I sought, among 13 crystals that contain nitrogen, a crystal with an elastic constant C33 of 594.64 GPa within 20.00 GPa. The elastic constant C33 was computed with rev-vdW-DF2 in CP2K, one candidate at a time.

The table below gives the formation energy for each candidate, as obtained in earlier calculations.

```json
[
  {"candidate": "HfTiN2", "structure": "P4/mmm", "formation energy (eV/atom)": -2.009},
  {"candidate": "InBSbN", "structure": "P3m1", "formation energy (eV/atom)": 0.142},
  {"candidate": "ScNbBr2N2", "structure": "P-6m2", "formation energy (eV/atom)": -0.962},
  {"candidate": "YAl2InN4", "structure": "P-42m", "formation energy (eV/atom)": -1.053},
  {"candidate": "ScGaN2", "structure": "R-3m", "formation energy (eV/atom)": -1.150},
  {"candidate": "ScInN2", "structure": "R-3m", "formation energy (eV/atom)": -0.991},
  {"candidate": "TaNbN", "structure": "P4/nmm", "formation energy (eV/atom)": -0.907},
  {"candidate": "ZrNbCN", "structure": "P4/mmm", "formation energy (eV/atom)": -1.158},
  {"candidate": "GaInN2", "structure": "R-3m", "formation energy (eV/atom)": 0.069},
  {"candidate": "ScNbN2Cl2", "structure": "P-6m2", "formation energy (eV/atom)": -1.146},
  {"candidate": "TiMoN2", "structure": "P4/mmm", "formation energy (eV/atom)": -1.144},
  {"candidate": "YGaN2", "structure": "R-3m", "formation energy (eV/atom)": -0.975},
  {"candidate": "ScInN2", "structure": "P3m1", "formation energy (eV/atom)": -0.900}
]
```

For crystals that contain nitrogen, previous results indicate that the elastic constant C33 is mostly lower when the formation energy is higher. This tells me which candidate to take next.

A first calculation, for ScNbN2Cl2, gives 39.69 GPa. As the value is too low, I went on to HfTiN2, whose formation energy of −2.009 eV/atom is lower. The calculation gives 605.73 GPa. This crystal is the one sought, and two runs were enough to find it.